We want to find the biaxial strain in the (11-20) plane at which CoNiPt (P3m1) has a density of states near the Fermi level of 1.17 states/eV per atom, give or take 0.01 states/eV per atom. To find it, we run PBEsol calculations in SIESTA 5.4.2. The available settings are limited to -1.5, 0, +1.5 and +3 %.

The first run, at +1.5 %, gives 1.20 states/eV per atom. Too high so far. To see which way the value moves, we make a second run at 0 %, which gives 1.17 states/eV per atom. This is close enough to the target, and no further runs are needed.